I search for the biaxial strain in the (100) plane that brings the density of Sc2AlGa (Cmmm) to 3.936 g/cm³ ± 0.005 g/cm³, calculating with PBE in Quantum ESPRESSO. Runs are available at 0, +0.8, +1.6 and +2.4 % and at no other settings.

I start at 0 % and obtain 4.048 g/cm³.

So far the result is too high. Because stretching a crystal usually lowers its density, the next run used +1.6 %. It gives 3.975 g/cm³.

A linear estimate from the two latest runs gives about +2.45 %. The closest setting I can use is +2.4 %. It gives 3.939 g/cm³.

This result lies within the tolerance of the target, and I stop after three runs.